For Zr3HfO8 (P1), the aim is to find the biaxial strain in the (001) plane at which the band gap comes to 3.80 eV, within 0.01 eV, using PBEsol calculations in VASP. Within this work, runs are possible at -0.75, 0, +0.75 and +1.5 % and at no other settings.

Starting at 0 %, the calculation gives 3.87 eV. Since the value is too high and one run alone cannot show the direction, a second run follows at -0.75 %, giving 3.93 eV. Linear estimation from the last two runs gives about +0.88 %. Of the available settings, +0.75 % lies nearest, and it yields 3.80 eV. With 3.80 eV at +0.75 %, the target of 3.80 eV is met, after three runs in total.